# Selecting, from crystals of space group Pmm2, a crystal of given effective electron mass

This section searches 10 crystals of space group Pmm2 for one whose effective electron mass equals 0.953 mₑ, allowing a deviation of 0.020 mₑ. Each candidate is calculated separately in VASP with PBEsol.

Earlier calculations provide the band gap for every candidate. These values are collected below.

```
candidate,band gap (eV)
Ta2O5,1.98
BeCd2HgTe4,0.59
Zr2SnPbO6,1.53
ZrTi2SnO8,2.34
ScTaSn2O6,1.92
MgZnTeSe,1.20
Ca3ZnO4,1.81
Cd3TeSeS,0.37
SrCdAsI,0.82
Sr2LaTaO6,2.39
```

The choice of candidates draws on earlier results for crystals of space group Pmm2, which indicate that a larger band gap mostly goes together with a larger effective electron mass.

Starting with Cd3TeSeS, the calculated effective electron mass is 0.059 mₑ. To raise the result, a candidate with a larger band gap is selected, namely ZrTi2SnO8 (2.34 eV). It yields 0.939 mₑ. The result matches the target of 0.953 mₑ within the tolerance, so this crystal is identified as the one sought.